We looked for the biaxial strain in the (0001) plane at which the strain normal to the plane of YBe2N2Cl (P-6m2) comes to -0.172 %, allowing a tolerance of 0.020 %. Each run used PET-OMat-S in UPET 0.3.1. Calculations are available only at the following settings: -1.6, -0.8, +0.8 and +1.6 %.

At -0.8 %, the starting point, the result is 0.098 %. The value so far is too high. Since a crystal that is stretched in a plane usually gets thinner across it, the next setting to try is +1.6 %, which gives -0.167 %. That meets the target within the tolerance, which ends the search after two runs.